Screening crystals that contain iron by Debye temperature

Which of these 12 crystals that contain iron reaches a Debye temperature of 246.89 K, within 5.00 K? We find out by running SevenNet-0 in SevenNet on one candidate after another. The table below gives the mean atomic mass of each candidate, which is known beforehand.

| candidate | structure | mean atomic mass (u) |
|---|---|---|
| Fe2PdPt | Pmmm | 103 |
| FeCo2Ni | P3m1 | 58 |
| Fe2Ni | antifluorite | 57 |
| FePt3 | Cu3Au type | 160 |
| Fe2Ni5Cu | Pmmm | 59 |
| Fe3Co2Pt | P4/mmm | 80 |
| LaFeGe | P-62m | 89 |
| MnFe3CoNiPt2 | Amm2 | 91 |
| Fe4Ni | Fmmm | 56 |
| FeCoNi2 | Pmm2 | 58 |
| Ti4Ga2FeCo5 | Amm2 | 57 |
| Hf3Fe3Ge2Pb | P-62m | 117 |

For crystals that contain iron, earlier results suggest a simple rule: a higher mean atomic mass mostly means a lower Debye temperature. We follow it here.

1. We begin with Fe4Ni, which gives 364.84 K.
2. Since the result is above the target, we pick Fe2PdPt, with a higher mean atomic mass of 103 u. Result: 306.80 K.
3. By a linear estimate, the target should sit at a mean atomic mass near 152 u. So we try FePt3, whose mean atomic mass of 160 u is closest, and obtain 242.22 K.

Close enough to 246.89 K. This crystal is the one we were after.